In this example we wanted to know at which share of Al replaced by Ga the density of Al3InO6 (R3) reached 5.5 g/cm³, within 0.1 g/cm³. We answered this with SevenNet-l3i5 calculations in SevenNet. We could only run calculations at 0, 33.3, 66.7 and 100 %, so we limited the search to these settings.

Our first run was at 100 %. It gave 6.5 g/cm³.

We had started at one end of the range, and the result there was already too high. Because no setting lay further out on that side, the search could only continue in the other direction. The next run used 33.3 % and returned 5.5 g/cm³.

The value lay within the tolerance, and the search was complete after two runs.